Calculations with PBE+D3 in GPAW determine the number of layers at which the work function of CuSe (P4/nmm) comes to 5.493 eV, within 0.008 eV. All calculations use crystal structures relaxed previously with PBE+D3(BJ). The available settings are limited to 1, 2, 3 and 4 layers.

The run at 2 layers comes first and gives 5.338 eV. With the result too low and only one run so far, a second is made at 1 layer: 5.493 eV. This is within the tolerance. The search ends after two runs.